### Which of the crystals of three elements has the wanted formation energy

Find which of 14 crystals of three elements has a formation energy within 0.080 eV/atom of −3.135 eV/atom. Each candidate is calculated in turn, using SevenNet-l3i5 in SevenNet. Each candidate's mean atomic mass is already available and is listed here.

```
candidate                  mean atomic mass (u)
Ca4CI4 (I4/mmm)                            75.5
Zn3CdS4 (Amm2)                             54.6
FeMoP2 (P-3m1)                             53.4
Pb2SeS (P4/nmm)                           131.4
TiZnAu6 (P4/mmm)                          161.9
Na2Sn2O5 (P4/mmm)                          40.4
TiIn3N4 (Pm-3m)                            56.0
ZrSnO3 (cubic perovskite)                  51.6
MgCd3O4 (Pm-3m)                            53.2
Sc2Zr2O7 (Fd-3m)                           34.9
NiPdSi2 (Pmc2_1)                           55.3
Mg5ZnSe6 (R3)                              55.1
ZrMo2Si2 (I4/mmm)                          67.9
Cr6AlSi (Pm-3)                             45.9
```

For crystals of three elements, earlier results show the formation energy is mostly higher where the mean atomic mass is higher. That points the way.

We begin with FeMoP2, which gives −0.557 eV/atom.

Too high. We therefore take Sc2Zr2O7, whose mean atomic mass is lower (34.9 u), and obtain −3.174 eV/atom.

This is the crystal we were looking for, so the search ends here.